## Searching platinum-doped crystals for a target change in volume per atom

The task is to pick out, from 11 platinum-doped crystals, one with a change in volume per atom of 0.68 % within 0.10 %. The candidates are calculated singly with PET-OMat-S in UPET. We already have the distance to the site's neighbours for all candidates from earlier work, as follows.

```
candidate   crystal structure                      defect  mean distance to neighbours (Å)
LiFeP                  P4/nmm  Pt-doped, cell of 24 atoms                             2.36
Ti5Ni4P4                 I4/m  Pt-doped, cell of 26 atoms                             2.64
HfTiIr2Si4                 Pm  Pt-doped, cell of 32 atoms                             2.73
PbSe                rock salt  Pt-doped, cell of 32 atoms                             2.69
HfCo2             cubic Laves  Pt-doped, cell of 24 atoms                             2.53
AlAgTe2                    Pm  Pt-doped, cell of 32 atoms                             2.64
MoP                   WC type  Pt-doped, cell of 36 atoms                             2.52
Co                        fcc  Pt-doped, cell of 27 atoms                             2.55
Pd                        fcc  Pt-doped, cell of 27 atoms                             2.79
Pd2Si                   P-62m  Pt-doped, cell of 27 atoms                             2.43
MnPd                CsCl type  Pt-doped, cell of 32 atoms                             2.78
```

In earlier results for platinum-doped crystals, those with a larger distance to the site's neighbours have tended to show a smaller change in volume per atom, and we use that to choose the next candidate.

The search opens with Pt-doped AlAgTe2. Its change in volume per atom is -1.12 %. Since we fell short, the next candidate is Pt-doped MoP, whose distance to the site's neighbours is smaller at 2.52 Å. It comes out at 0.71 %. So this is the crystal we were looking for, and the search ends after two runs.